Search over pressure for a chosen mean nearest-neighbour distance of CoNiTe2 (P-3m1)

PBE calculations in Quantum ESPRESSO 7.5 are used to find the pressure at which CoNiTe2 (P-3m1) has a mean nearest-neighbour distance of 2.548 Å, to within 0.010 Å. The available settings are 0, 5, 10 and 20 GPa, and no runs can be made at other values.

First run at 20 GPa: 2.523 Å. The last result is too low, and pressure usually brings the atoms closer together. The next run therefore uses 5 GPa and gives 2.601 Å. Runs at 5 GPa and 20 GPa enclose the target. The run at 10 GPa in between gives 2.571 Å. No setting meets the tolerance. The target of 2.548 Å lies between the results for 10 GPa and 20 GPa, two neighbouring settings, but neither is close enough. The closer one is 10 GPa, at 2.571 Å. A straight line between the two results reaches 2.548 Å at about 14.8 GPa.